Which share of As replaced by Sb gives InAs (zinc blende) a volume per atom of 35.04 Å³, to within 0.30 Å³? Calculations with r2SCAN in the unnamed plane-wave code are used to find out. Consider only 0, 25, 50, 75 and 100 %, since runs at any other setting are not possible here.

At 25 %, the calculation yields 30.15 Å³. Too low. To learn which way to move, a second run follows at 0 %, giving 28.49 Å³. The line through the two most recent results meets the target at roughly 99 %. Rounded to an available setting, this is 100 %, giving 35.24 Å³. Since this agrees with the target 35.04 Å³ within the tolerance, the search stops here.